Our task is to find the share of Te replaced by Se at which Pb2TeS (R-3m) has a lattice parameter c of 7.4800 Å, within 0.0100 Å. We shall do this by running PBEsol calculations in VASP 6.6.1. Each calculation has to use one of the settings listed here: 0, 33.3, 66.7 and 100 %.

Our first calculation is at 66.7 %. The result is 7.4209 Å. Since the result is too low and one point tells us nothing about the direction, we add a run at 0 %. This gives 7.5480 Å.

Fitting a straight line to the last two runs puts the target at about 36 %. Running at the nearest available setting, 33.3 %, we obtain 7.4864 Å. This is near enough to 7.4800 Å, so we stop after three runs.